Question: which of 9 crystals that contain zinc has a band gap of 2.3 eV, within 0.1 eV? The band gap is calculated for one candidate at a time with revTPSS in VASP. The structures used here were first relaxed with r2SCAN. Each candidate's mean atomic mass is already available:

| candidate | structure | mean atomic mass (u) |
|---|---|---|
| LaZn3SiPb | P6_3/mmc | 95.1 |
| Mg3ZnO4 | Cmmm | 25.3 |
| ZnCd2Te3 | Imm2 | 112.2 |
| ZnCdSeS | Pmm2 | 72.2 |
| SrZn2Sb2 | P-3m1 | 92.4 |
| ZnS | zinc blende | 48.7 |
| ZnIn2S4 | spinel | 60.5 |
| Zn2CdSb2 | P-3m1 | 97.3 |
| Zn5Te4Se | R3m | 91.6 |

The choice of candidate relies on earlier results for crystals that contain zinc, in which a higher mean atomic mass mostly came with a smaller band gap.

1. First candidate: ZnIn2S4, with a band gap of 1.5 eV.
2. A lower mean atomic mass should raise the result. Candidate ZnS (48.7 u) gives 2.3 eV.

The target was 2.3 eV, and this crystal meets it. Search stopped after two runs.